Choosing the thickness of a hydrogen-capped film with (11-20) faces that gives Ge3Sn (R3m) its target minimum direct gap

We seek the thickness of a hydrogen-capped film with (11-20) faces at which Ge3Sn (R3m) has a minimum direct gap of 0.283 eV (tolerance 0.050 eV). The minimum direct gap is calculated with RPBE, using VASP. The geometries used here come from relaxations with PBE. Calculations can only be run at the following settings: 6.4, 8.5, 10.6 and 12.7 Å.

Run 1 at 10.6 Å: 0.478 eV. This is too high, and one run does not show which way to go, so a second run is made at 8.5 Å. It gives 0.758 eV. That was the wrong way. Going to the other side, at 12.7 Å, gives 0.274 eV. That is close enough to the target, so we stop here.